Task: find the strain along [0001] under uniaxial stress at which the mean nearest-neighbour distance of HfTi3AlN3 (P-3m1) reaches 2.2218 Å, within 0.0007 Å. Each run calculates the mean nearest-neighbour distance with PET-OMat-S in UPET. Only the settings 0, +1.2, +2.4 and +3.6 % are available for runs.

The search starts at +2.4 % with a result of 2.2307 Å. It is known that stretching a crystal usually moves its atoms apart. As the value so far is too high, +1.2 % is chosen next and yields 2.2259 Å. From a straight line through the last two results, the target lies near +0.2 %. At 0 %, the closest available setting, the result is 2.2214 Å. The tolerance is met, which completes the search after three runs.